## Strain along [1-100] under uniaxial stress needed to reach a target Fermi velocity in CuBi (NiAs type)

At which strain along [1-100] under uniaxial stress does the Fermi velocity of CuBi (NiAs type) reach 8.87 ×10⁵ m/s, within 0.02 ×10⁵ m/s? This is answered here by calculations with PBEsol in Elk. Calculations are available only at the following settings: 0, +1.2, +2.4 and +3.6 %.

We begin at +3.6 %, where the calculation gives 8.54 ×10⁵ m/s. Run one used an extreme setting and fell short of the target. With only one direction left to try, +2.4 % came next and gave 8.74 ×10⁵ m/s. Drawing a straight line through the last two points gives about +1.6 % for the target. The nearest setting we can use is +1.2 %. It gives 8.87 ×10⁵ m/s. That result is close enough to the target of 8.87 ×10⁵ m/s, and no further runs are needed.